**Looking through crystals that contain selenium to match a required formation energy**

Among 11 crystals that contain selenium, the aim was to find one with a formation energy of -0.479 eV/atom, within 0.050 eV/atom. Each candidate was calculated separately with LDA in CP2K 2026.2. Before the search began, the mean atomic mass of each candidate was known. It is given below.

| candidate | structure | mean atomic mass (u) |
|---|---|---|
| Hg3PbSe4 | P-43m | 141 |
| Ge4TeSe3 | R3m | 82 |
| SnPbSe2 | R-3m | 121 |
| Zn2HgSe3 | I2_12_12_1 | 95 |
| CuSe | Pmmn | 71 |
| Sc4Sb3AsTe4Se8 | R3m | 88 |
| Ti2SeS | Pmc2_1 | 52 |
| MgAlGa3CdSe8 | R3m | 72 |
| Al4TeSeS2 | Pm | 47 |
| Ga4TeSe2S | Cm | 75 |
| Na3SeO4F | I4/mcm | 26 |

Since earlier results for crystals that contain selenium mostly paired a higher mean atomic mass with a higher formation energy, this was used to decide which candidate to try.

The first candidate was Al4TeSeS2, with a calculated formation energy of -0.672 eV/atom.

The value was too low. The next candidate therefore had a higher mean atomic mass: Ti2SeS, with 52 u, which gave -1.474 eV/atom.

Against the rule of thumb, Ti2SeS took the result further from the target. The mean atomic mass was clearly not the only thing that counted, and the search went on. Since the result was below the target, I moved to a higher mean atomic mass and took SnPbSe2 (121 u). This gave -0.450 eV/atom.

This was the crystal that was being looked for, so the search ended.